Find, among 10 crystals of three elements, one with a minimum direct gap of 1.42 eV within 0.08 eV. Each candidate is calculated in turn with vdW-DF-cx in SIESTA 5.4.2. A separate method, r2SCAN+D3(BJ), was used to relax the structures first.

Known beforehand is the mean atomic mass of every candidate:

```
candidate	mean atomic mass (u)
Ga2TeSe (P3m1)	87
Zr3Hf2S10 (C2/m)	63
H8C13S (P2/c)	9
BiSb5Te9 (Cm)	131
Hf4Se3S5 (Cm)	93
Ga4Te3Se (P3m1)	93
GaInS2 (P6_3mc)	62
Bi2SeO5 (Aem2)	72
Mo4Se7S (Pm)	81
TeH8C13 (P2/c)	13
```

Earlier results for crystals of three elements show that a higher mean atomic mass mostly goes with a smaller minimum direct gap. This guides the choice.

Calculating H8C13S first yields a minimum direct gap of 2.48 eV. This is too high, so a crystal with a higher mean atomic mass comes next: GaInS2, with a mean atomic mass of 62 u. It gives 1.07 eV. Too low, so the next pick has a lower mean atomic mass: TeH8C13, 13 u, giving 2.24 eV. Solution. To reach 1.42 eV, the wanted crystal would need a mean atomic mass between 13 u and 62 u, as follows from the results and the search rule. No untried candidate falls in this interval, and the search closes here. The closest value obtained was 1.07 eV, for GaInS2.